We look for the biaxial strain in its plane that brings the band gap of BiSbS3 (single layer) to 0.673 eV (tolerance 0.050 eV), calculating with SCAN in VASP. The choice is limited to 0, +1.5, +3 and +6 %. Settings in between can't be run.

At 0 %, the result is 1.078 eV. We started at the end of the range, and the result came out too high. That leaves settings on one side only. Next is +1.5 %, which gives 0.913 eV. A straight line through the last two runs reaches the target at about +3.7 %. The nearest available setting is +3 %, which gives 0.785 eV. That step went the right way but not far enough, so the next run is further on, at +6 %. It gives 0.521 eV. This search comes up empty. The results for +3 % and +6 %, which are next to each other, bracket 0.673 eV, but neither is within the tolerance. +3 % gets closest, at 0.785 eV. A straight line between them crosses the target at roughly +4.3 %.